The question is at which biaxial strain in the (0001) plane the maximum zone-centre phonon frequency without LO shift of KZnP (P6_3/mmc) reaches 342.2 cm⁻¹, within 3.0 cm⁻¹, and PBE+D4 calculations in CP2K are used to find it. The choice is restricted to -1, 0, +1 and +2 %, since those are the only settings at which runs can be made.

A first calculation at -1 % comes out at 359.2 cm⁻¹.

The first run used the setting at the very end of the range, and its result was too high, so the search continued with the settings on the only side left, beginning with 0 %. It gave 341.6 cm⁻¹. That meets the target within the tolerance, so we can stop here.